# Minimum direct gap of crystals of space group R3: selection of a candidate

The minimum direct gap of 10 crystals of space group R3 is calculated one candidate after another with PBEsol in GPAW 26.7.0, until one is within 0.100 eV of 2.906 eV.

For each candidate, the volume per atom is already known from earlier calculations and is shown in the table.

\begin{tabular}{lr}
\hline
candidate & volume per atom (Å³) \\
\hline
CsKSnH6O6 & 11.34 \\
Mg2Ge2N3Cl3 & 15.13 \\
Na2TiMoO6 & 11.26 \\
Sn3TeSe3S2 & 25.83 \\
AlGa2InS6 & 18.78 \\
CsKPbH6O6 & 11.74 \\
TiZnSb2S6 & 21.07 \\
Zn6TeSeS4 & 21.01 \\
CsKGeH6O6 & 10.78 \\
Zn5CdO6 & 12.41 \\
\hline
\end{tabular}

For crystals of space group R3, earlier results indicate that the minimum direct gap is mostly smaller when the volume per atom is larger. This rule guided the next choice.

The search begins with Zn5CdO6, which gives 0.407 eV. The value is under the target. Next is CsKGeH6O6, whose volume per atom is smaller, at 10.78 Å³. The result is 3.892 eV. A straight line through the last two results puts the target at a volume per atom of about 11.24 Å³. Of the crystals left, Na2TiMoO6 comes nearest, at 11.26 Å³, and gives 2.044 eV. Based on the results and the rule used to guide the search, the crystal sought should have a volume per atom between 10.78 Å³ and 11.26 Å³. None of the remaining candidates falls within these limits, so the search was stopped. The nearest value came from Na2TiMoO6 (2.044 eV).